## Choosing the biaxial strain in the (0001) plane that gives Nb3Al2Mo3 (R32) a target volume per atom

Here is a search problem. For Nb3Al2Mo3 (R32), at which biaxial strain in the (0001) plane does the volume per atom come to 16.20 Å³ within 0.03 Å³? The runs use revPBE in GPAW. For this exercise, a calculation can be done at -2, -1, 0, +1 and +2 %, but not in between or beyond these values.

As a starting point we take 0 %, which gives 16.54 Å³. With the result too high, we use a piece of physics: stretching a crystal usually gives it more volume. That puts the next setting at -2 %, and the calculation gives 16.19 Å³. We are within the tolerance now, and the search stops.